Target: a mean nearest-neighbour distance of 2.36 Å, within 0.03 Å, among 15 crystals of three elements. Each candidate is calculated separately with MACE-MPA-0 in MACE. For all candidates the mean atomic mass is available in advance, as listed below.

| candidate | mean atomic mass (u) |
|---|---|
| Pt8Si7Ge (Cm) | 114 |
| ZnBeS2 (R3m) | 35 |
| CoNiGe2 (Pmc2_1) | 66 |
| NbCrSe4 (Cmmm) | 77 |
| Si2GeSn (Pmm2) | 62 |
| ZrAlN (P31m) | 44 |
| Cs2TiCl6 (Fm-3m) | 58 |
| Sc2PI3 (P4/mmm) | 84 |
| Al3PN2 (P3m1) | 23 |
| AlGaS3 (R-3c) | 39 |
| Si8Ge3C5 (I-4m2) | 31 |
| Mg4MnO5 (R-3m) | 23 |
| AlGaMo6 (Pm-3) | 84 |
| TiVO4 (Cmmm) | 27 |
| Hf5C5O2 (C2/m) | 82 |

Trend for crystals of three elements from earlier results: higher mean atomic mass, mostly larger mean nearest-neighbour distance. The search follows this trend.

Run 1: AlGaMo6, mean nearest-neighbour distance 2.55 Å. The result is too high. CoNiGe2, with a lower mean atomic mass of 66 u, follows and gives 2.35 Å. This meets the target within the tolerance, and the search among the crystals ends here.